Which of 12 crystals that contain aluminium has a band gap of 0.364 eV within 0.070 eV is determined by PW91 calculations in Quantum ESPRESSO, one candidate at a time. Each candidate's mean nearest-neighbour distance, as obtained in earlier calculations, is given in the table.

```
candidate,mean nearest-neighbour distance (Å)
SrAl2Si2 (P-3m1),2.663
AlInP2 (P-4m2),2.444
YAlN2 (P4/mmm),2.295
Al2SbP (P-4m2),2.491
ScAlN2 (R-3m),2.127
Al3AsP2 (P3m1),2.397
TiAl (P4/mmm),2.824
AlP (zinc blende),2.383
AlPt (P2_13),2.622
AlAs (wurtzite),2.478
AlTl3 (P-6m2),3.217
Al2Ru3Si (P-3m1),2.552
```

Earlier results for crystals that contain aluminium show that those with a larger mean nearest-neighbour distance mostly have a smaller band gap, which guides the choice. The band gap of ScAlN2, the first candidate, comes out as 0.834 eV. The result is too high. Next is YAlN2, whose mean nearest-neighbour distance is larger (2.295 Å), giving 0.318 eV. The result meets the target of 0.364 eV within tolerance, and the search ends with this crystal after two runs.